My target is a lattice parameter a of 6.485 Å for SnTe (rock salt), with a tolerance of 0.008 Å. I vary the share of Sn replaced by Pb and calculate each setting with PBE in Quantum ESPRESSO 7.5. For this question I am limited to the settings 0, 25, 50, 75 and 100 %, and I cannot place runs between them.

My first calculation was at 25 %. The result is 6.448 Å. That is too low, but from one run I cannot yet say which way the setting should change. A second run at 0 % gives 6.406 Å. From a straight line through the two most recent points, the target should be near 47 %. Running at 50 %, the closest available setting, gives 6.489 Å. This is within the tolerance, so I stopped the search after three runs.

Below is the full list of my runs up to this point, given in the order I ran them.

| share replaced (%) | a (Å) |
|---|---|
| 25 | 6.448 |
| 0 | 6.406 |
| 50 | 6.489 |